We want to find the biaxial strain in the (001) plane that brings the mean nearest-neighbour distance of Mg3ZnO4 (P4/mmm) to 2.0630 Å, within 0.0020 Å. The mean nearest-neighbour distance is calculated with PBEsol, using VASP. Calculations can be run only at the following settings: -2.4, -1.6, -0.8 and 0 %.

The first run, at 0 %, gives 2.1022 Å. With the result too high, the choice of the next setting follows from the fact that stretching a crystal usually moves its atoms apart. Running −0.8 % gives 2.0981 Å. Going the same way, further than before, the run at −1.6 % gives 2.0812 Å. From the last two runs, a linear estimate places the target near −2.46 %. The run at −2.4 %, the nearest available setting, gives 2.0643 Å. The value falls within the tolerance of the target, which completes the search in four runs.